Runs with DD-RSH-CAM in VASP determine at which pressure the minimum direct gap of CO2 (Pa-3) comes to 12.496 eV, within 0.010 eV. The crystal structures were relaxed beforehand with HSE06+D3. Results can be obtained for 0, 1.5, 3 and 6 GPa, but not for intermediate or other settings.

The run at 6 GPa comes first and gives 12.401 eV.

With the value of the first run too low at the extreme setting, the search can proceed in one direction only. It continues with 3 GPa, giving 12.448 eV.

A linear estimate from the last two runs gives about −0.1 GPa. The closest setting available is 0 GPa, which yields 12.694 eV.

With the target bracketed by 0 GPa and 3 GPa, the run at 1.5 GPa gives 12.500 eV.

This is within tolerance of the target, 12.496 eV, and the search ends after four runs.